Task: pick out, from 15 crystals of space group I4/mmm that contain palladium, one with a maximum instantaneous d-shell moment of 1.431 μB (within 0.100 μB). The maximum instantaneous d-shell moment comes from PBEsol+DMFT runs in w2dynamics, one crystal per run. Structural relaxation was done first, with r2SCAN, not with the method used for the values here. The DMFT results are for the paramagnetic state at 600 K.

Earlier calculations give the maximum lasting d-shell moment of each candidate. They are listed below.

| candidate | max. lasting moment of a d shell (μB) |
|---|---|
| TaPd2 | 0.0 |
| SrPd2Ge2 | 0.0 |
| In8CoCuPd2 | 0.3 |
| Fe2PdPt5 | 2.9 |
| TaPd8 | 0.0 |
| CuPd2 | 0.1 |
| InCuPd2 | 0.0 |
| Ba2PdF6 | 1.8 |
| Pd2W | 0.0 |
| Ti2Pd | 0.1 |
| AuPd3 | 0.1 |
| MnCo5Pd2 | 3.7 |
| PdPb3O4 | 0.0 |
| Ba3PdO4 | 0.0 |
| PdPt2 | 0.1 |

Among crystals of space group I4/mmm that contain palladium, a larger maximum lasting d-shell moment mostly goes with a larger maximum instantaneous d-shell moment. We use this to choose the next candidate.

1. Our first choice is Fe2PdPt5. The calculation gives 3.059 μB.
2. Too high. The next candidate should have a smaller maximum lasting d-shell moment. We take CuPd2 (0.1 μB), which gives 0.638 μB.
3. A larger maximum lasting d-shell moment should bring the value up. So we try Ba2PdF6, at 1.8 μB. The result is 1.865 μB.
4. This is above the target. Next comes In8CoCuPd2, whose maximum lasting d-shell moment is smaller: 0.3 μB. It gives 1.405 μB.

This is the crystal we were looking for.